The aim was to find the biaxial strain in the (0001) plane at which the minimum direct gap of SiO2 (P3_221) reached 6.206 eV, within 0.006 eV. Calculations with PBE+D3(BJ) in GPAW were used to answer this. Before these calculations, the structures had been relaxed with PBEsol. Only the settings -1, 0, +1 and +2 % were available for the runs.

Starting at 0 %, the calculated value was 6.188 eV. The result was too low. With only one point, the direction was unknown, so -1 % was tried next, and it gave 6.216 eV. No setting satisfied the tolerance. The results for the neighbouring settings -1 % and 0 % enclosed the target of 6.206 eV, and the closer one was for -1 %, at 6.216 eV. A straight line through both results crossed the target at about -0.6 %.